Using LDA in Quantum ESPRESSO, we calculated the band gap of one candidate at a time, looking among 13 crystals of space group P31m for a value of 1.547 eV within 0.100 eV. All crystal structures had been relaxed beforehand with PBEsol.

The table below listed the candidates with their mean atomic mass, which was known before the search began.

```
candidate     mean atomic mass (u)
Al6Sb3As2P                    59.0
Mg3Zn2CdTe6                   90.1
AlGa2B3N6                     23.6
Al2GaB3N6                     20.0
AlGa2In3As6                   80.0
MgZn2Cd3Te6                  104.8
Mg2ZnCd3Te6                  101.4
Al6Sb3AsP2                    55.3
Pt6Si2Ge                     144.4
YSc3Al3In2N9                  36.7
Al2GaIn3N6                    46.0
TiCoGe                        59.8
ScAl2In3N6                    44.0
```

For crystals of space group P31m, earlier results indicated that a higher mean atomic mass mostly went with a smaller band gap. We used this to choose among the candidates. For the first candidate, AlGa2In3As6, the calculation gave 0.000 eV. The last value fell short of the target, so YSc3Al3In2N9, with its lower mean atomic mass of 36.7 u, was calculated next, giving 1.523 eV. The value was close enough to 1.547 eV, and the search stopped with this crystal.